Determination of the strain along [001] under uniaxial stress that yields a target maximum zone-centre phonon frequency without LO shift in ScInN2 (P4/mmm)

This study seeks the strain along [001] under uniaxial stress that brings the maximum zone-centre phonon frequency without LO shift of ScInN2 (P4/mmm) to 538.5 cm⁻¹, within 2.0 cm⁻¹, by means of PET-MAD-S 1.6 calculations with UPET. The available runs are restricted to settings of -1, -0.5, 0, +0.5 and +1 %.

At +1 %, the first result is 499.9 cm⁻¹. A result that is too low at the outermost setting leaves only one direction open. The subsequent run therefore used 0 %, for which the value was 518.4 cm⁻¹. From a linear estimate through the last two points, the target is expected near -1.09 %. We therefore run at -1 %, the closest available setting, and obtain 538.9 cm⁻¹. With this result inside the tolerance, the search is complete after three runs in total.